Finding the share of Cu replaced by Au that gives LaCu5 (P6/mmm) the wanted lattice parameter c

At which share of Cu replaced by Au does the lattice parameter c of LaCu5 (P6/mmm) reach 4.115 Å, within 0.002 Å? To answer this, we ran PET-OMat-S calculations in UPET. Keep in mind that results exist only at 0, 3.33, 6.67 and 10 %.

The search begins at 3.33 %, with a result of 4.098 Å. That is too low, and one run doesn't show which way to go, so a second run follows at 6.67 %. It gives 4.116 Å. This is close enough to the target of 4.115 Å, and the search ends after two runs.